At which pressure does the minimum direct gap of InP (zinc blende) reach 0.85 eV, within 0.02 eV? Calculations with RPBE in GPAW 26.7.0 answer this. The structures were not relaxed with the method used here. They were relaxed with PBEsol first. Runs are possible only at 0, 2, 4 and 6 GPa.

The search begins at 2 GPa, which gives 1.00 eV. This is above the target. To learn which way to go, a second run is made at 6 GPa. It gives 1.27 eV. A linear estimate from the last two runs puts the target at about -0.2 GPa. The closest setting on offer is 0 GPa. It gives 0.84 eV. This is within the tolerance of the target. The search ends with three runs in total.